We have 10 silicon-doped crystals that contain arsenic. We want one whose substitution energy is 1.37 eV, give or take 0.07 eV. Candidates are calculated one by one with PET-MAD-S 1.6 in UPET 0.3.1. Each candidate's change in volume per atom is already known from earlier work. Here they are.

```
candidate	crystal structure	defect	change in volume (%)
Ga2SbAs	R3m	Si-doped, cell of 28 atoms	-0.615
Ga3In2As5	R3m	Si-doped, cell of 30 atoms	-1.921
Ga3AsP2	Cmc2_1	Si-doped, cell of 24 atoms	-0.707
Mg2AsCl	P3m1	Si-doped, −1.2% biaxial strain in the (0001) plane, cell of 36 atoms	0.624
GaAs	NiAs type	Si-doped, cell of 36 atoms	-0.549
AlGa3SbAs3	Pmm2	Si-doped, cell of 32 atoms	-0.181
Ga6Sb3As2P	Cm	Si-doped, cell of 24 atoms	-2.571
Th4AsP3	Im-3m	Si-doped, cell of 32 atoms	0.064
Sn4As3	R-3m	Si-doped, cell of 28 atoms	-0.908
AlAs	wurtzite	Si-doped, cell of 48 atoms	0.175
```

We use a rule from earlier results for silicon-doped crystals that contain arsenic. A larger change in volume per atom usually comes with a higher substitution energy. This guides the choice.

Si-doped Th4AsP3 comes first. Its substitution energy is 1.50 eV.

The result is above the target. We move to Si-doped AlGa3SbAs3, with a smaller change in volume per atom of −0.181 %. Its result is 1.39 eV.

That is the crystal we wanted. It took two runs.